We look for the biaxial strain in its plane that brings the film height of GaInSeS (single layer) to 5.171 Å, allowing a deviation of 0.004 Å. Each run uses PET-OMAD-S+D3(BJ) in UPET 0.3.1. The available settings are -1, -0.5, 0, +0.5 and +1 %, and no other values can be run.

Starting at -0.5 %, we obtain 5.193 Å. This is too high, and a single run does not show which way to go, so a second run is made at -1 %. It gives 5.217 Å.

The linear estimate from the last two runs is about -0.04 %. The closest setting we can use is 0 %, and there the result is 5.171 Å. That result is close enough to 5.171 Å, and the search stops after three runs.